Finding the biaxial strain in the (001) plane that gives PbSe (rock salt) a target mean nearest-neighbour distance

At which biaxial strain in the (001) plane does the mean nearest-neighbour distance of PbSe (rock salt) come to 3.0028 Å, within 0.0050 Å? Calculations with PBEsol+SOC in VASP answer the question. A run is possible at -2.4, -1.6, -0.8 and 0 %, and at no setting in between or beyond.

At 0 %, the first calculation yields 3.0421 Å. The value so far is too high. Since stretching a crystal usually moves its atoms apart, the search moves to −1.6 %, which gives 2.9935 Å. Since the results at −1.6 % and 0 % bracket the target, we run at −0.8 %, which lies in between, and obtain 3.0178 Å. No setting meets the target. The results at −1.6 % and −0.8 %, two neighbouring settings, bracket 3.0028 Å, but neither lies within the tolerance. The closest is −1.6 %, with 2.9935 Å, and a straight line between the two results reaches the target at about −1.29 %.

This table collects the runs described so far and keeps their order of execution.

```
strain (%)  mean nearest-neighbour distance (Å)
0                                        3.0421
−1.6                                     2.9935
−0.8                                     3.0178
```